Which of 13 crystals of three elements has a Debye temperature of 473.6 K, within 10.0 K, is determined by calculating the Debye temperature for one candidate at a time with SevenNet-l3i5 in SevenNet. Values of mean atomic mass, already known, are tabulated for the candidates below.

```
candidate	structure	mean atomic mass (u)
CoNiRu	I4mm	72.9
Ni2Pt7Ir	Cm	167.5
Si3Sn2C	P321	55.6
Sc3GaN4	P-43m	32.6
ScNbO4	Cmmm	33.6
Cu2PtIr	R3m	128.6
In2BiSe4	P4/nnc	107.8
WMo2C3	P-6m2	68.6
Ca3ZnO4	P4/mmm	31.2
Ni5SiAs	P4/mmm	56.6
LuYF6	P2/m	47.2
MgZnF4	I4_1md	27.6
Zn5Cd3S8	P3m1	57.5
```

Among crystals of three elements, a higher mean atomic mass has mostly gone with a lower Debye temperature in earlier results. The choice of candidate is guided by this.

The first candidate is Zn5Cd3S8, with a calculated Debye temperature of 261.7 K. With the result too low, MgZnF4 is calculated next, as its mean atomic mass of 27.6 u is lower. The value obtained is 475.1 K. This crystal is therefore the one sought, and the search ends after two runs.